Here the aim is to adjust the strain along [010] under uniaxial stress until the uniaxial stress of Zn3SeS2 (C222) comes within 0.20 GPa of 2.16 GPa. Each run is a calculation with PBE in Quantum ESPRESSO. It should be kept in mind that runs are possible at -2.4, -1.2, +1.2 and +2.4 % and at no other settings.

A first calculation is made at -2.4 %. The result is -2.14 GPa. The value so far is too low. We know that more stretching needs more tensile stress, so the next setting to try is -1.2 %. It gives -1.05 GPa. A straight line through the last two results reaches the target at about +2.3 %. The nearest available setting is +2.4 %, which gives 2.17 GPa. Since this value is close enough to the target of 2.16 GPa, the search is complete. It took three runs.